## Target volume per atom for PbTiO3 (P4mm): a scan over biaxial strain in the (001) plane

We seek the biaxial strain in the (001) plane for which the volume per atom of PbTiO3 (P4mm) equals 12.4 Å³ within 0.1 Å³. The calculations are done with LDA using VASP 6.6.1. Calculations could be carried out at 0, +1.2, +2.4 and +3.6 % and at no other settings.

A first calculation at 0 % returns 12.0 Å³. The result so far is too low. It is known that stretching a crystal usually gives it more volume. The next run therefore uses +2.4 %. It gives 12.2 Å³. The last change helped but was not enough. The next setting is +3.6 %, which gives 12.4 Å³. The result falls within the tolerance. In total, the search took three runs.